Target lattice parameter c for Sc2Bi2Te3Se3 (Cm): search over pressure

Calculations with PBE+D3(BJ) in the unnamed plane-wave code are used to determine the pressure at which the lattice parameter c of Sc2Bi2Te3Se3 (Cm) equals 9.807 Å, within 0.070 Å. Calculations are available only at the following settings: 0, 1.5, 3 and 6 GPa.

A first calculation at 3 GPa gives 9.310 Å. It is known that pressure usually shortens the lattice parameters. As the value was too low, the search moved to 0 GPa, and the result was 10.273 Å. A linear estimate based on the last two runs points to about 1.5 GPa, and the nearest available setting, 1.5 GPa, yields 9.812 Å. The result agrees with the target of 9.807 Å within the tolerance, so no further runs were made.